Target: a mean nearest-neighbour distance of 2.1780 Å for GaBP2 (P-4m2), within 0.0100 Å, to be reached by adjusting the share of P replaced by Sb. Runs use PBE in VASP. The settings open to us are limited to 0, 25, 50, 75 and 100 %.

A first calculation at 50 % yields 2.2045 Å. That is too high, and one run does not show which way to go, so a second run is made at 75 %. It gives 2.2494 Å. Following a straight line through the last two runs, about 35 % should hit the target. At 25 %, the nearest setting available, the result is 2.1559 Å. The target of 2.1780 Å is bracketed by 25 % and 50 %, adjacent settings whose results both fall outside the tolerance. The nearer one is 25 % (2.1559 Å). By straight-line interpolation the target would be reached at about 36 %.